### Screening of crystals of space group Cm for a given band gap

We ask which of 12 crystals of space group Cm has a band gap of 0.97 eV, within 0.09 eV. We compute the band gap for one candidate at a time with HSE06 in VASP. Structural relaxation preceded these calculations and used PBE+D3(BJ). The following table gives the known mean atomic mass for all candidates.

| candidate | mean atomic mass (u) |
|---|---|
| WMo3S8 | 60.7 |
| AlCuBr2Cl2 | 53.5 |
| Hf2SeS3 | 88.7 |
| Bi2Sb2TeSe3S2 | 109.0 |
| In6Se5S | 93.0 |
| Sc2BiSbTe2Se4 | 99.2 |
| ScBi2SbTe3S3 | 106.4 |
| AlAgBr2Cl2 | 60.9 |
| Mo2SeS3 | 61.2 |
| AlAuBr2Cl2 | 75.8 |
| WMoTe4 | 131.7 |
| W3MoS8 | 75.3 |

In earlier results for crystals of space group Cm, a higher mean atomic mass usually accompanies a smaller band gap. Candidates are chosen with this in mind.

AlAuBr2Cl2 is calculated first. The result is 2.54 eV. The value lies above the target, so we move to a higher mean atomic mass. ScBi2SbTe3S3 has 106.4 u and gives 0.99 eV. With this result inside the tolerance, the search identifies this crystal and stops.